At which share of As replaced by P does the mean nearest-neighbour distance of NaScAg2As2 (P-62m) come to 2.75 Å, within 0.01 Å? I answered this with PET-MAD-S 1.6 calculations in UPET. Runs can be done at 0, 33.3, 50, 83.3 and 100 % and at no other setting.

My first run was at 83.3 %. It gave 2.67 Å.

The value is too low, and one run alone does not show the direction. A second run at 50 % gave 2.68 Å.

Closer, but not yet there. Going further, to 33.3 %, gave 2.69 Å.

Since the last step helped but fell short, I moved on to 0 %, which gave 2.75 Å.

Since this lies within the tolerance, no further runs were needed. The search took four runs in total.